# Which of the crystals of space group I-4m2 has the wanted elastic constant C44

Among 12 crystals of space group I-4m2, we look for one with an elastic constant C44 of 22.04 GPa ± 2.00 GPa. Candidates are calculated one by one with MACE-MPA-0+D3(BJ) in MACE 0.3.16. From earlier calculations, the candidates have the following volumes per atom:

```
candidate   volume per atom (Å³)
LaNbSi2O8                 12.031
AlGa4As5                  22.835
ScTaSi2O8                 10.583
ZnHg4Te5                  33.911
YNbSi2O8                  11.346
ScNbGe2O8                 11.487
Si4SnC5                   11.320
LaTaSiGeO8                12.328
In5AsP4                   26.457
Mg2Zn3O5                  12.030
ScTaO4                    13.300
AlGa4Sb5                  28.735
```

Guide: among crystals of space group I-4m2, earlier results link a larger volume per atom with a lower elastic constant C44 in most cases.

For YNbSi2O8, the first candidate, the elastic constant C44 is 73.80 GPa.

Too high, so next a crystal with a larger volume per atom: In5AsP4, at 26.457 Å³. It gives 37.72 GPa.

Drawing a straight line through the last two results gives a volume per atom of about 33.024 Å³. The closest remaining crystal is ZnHg4Te5, at 33.911 Å³, with 20.69 GPa.

The search is over: this is the crystal sought. Total: three runs.